# Which of the phosphorus-doped crystals reaches a target substitution energy

The target is a substitution energy of 6.131 eV, with a tolerance of 0.100 eV. We compute candidates from 10 phosphorus-doped crystals one after the other, using PBEsol in VASP 6.6.1.

For each candidate, the change in volume per atom is known from earlier calculations. The table lists these values.

```
candidate  crystal structure                     defect  change in volume (%)
Cs2S3                 Cmc2_1  P-doped, cell of 30 atoms                 0.557
Pb2TeS                  R-3m  P-doped, cell of 28 atoms                −2.373
WMoC                   I-4m2  P-doped, cell of 30 atoms                 2.752
Ti2N                I4_1/amd  P-doped, cell of 30 atoms                 3.960
SnO2                P4_2/mnm  P-doped, cell of 24 atoms                 6.177
ZrHfC2                  R-3m  P-doped, cell of 28 atoms                 2.940
TiMoN2                 P-3m1  P-doped, cell of 36 atoms                 2.913
TaSiC2                   R3m  P-doped, cell of 28 atoms                 3.158
TaNbCN                  P3m1  P-doped, cell of 32 atoms                 3.054
OsO2                P4_2/mnm  P-doped, cell of 24 atoms                 4.301
```

Earlier results for phosphorus-doped crystals show that those with a larger change in volume per atom mostly have a higher substitution energy. This guides the choice of the next candidate. We begin with P-doped TiMoN2 and find 3.142 eV. This is too low, so we take a crystal with a larger change in volume per atom next: P-doped SnO2, whose change in volume per atom is 6.177 %. It gives 6.144 eV. This crystal is the one the search looks for, and the search ends after two runs.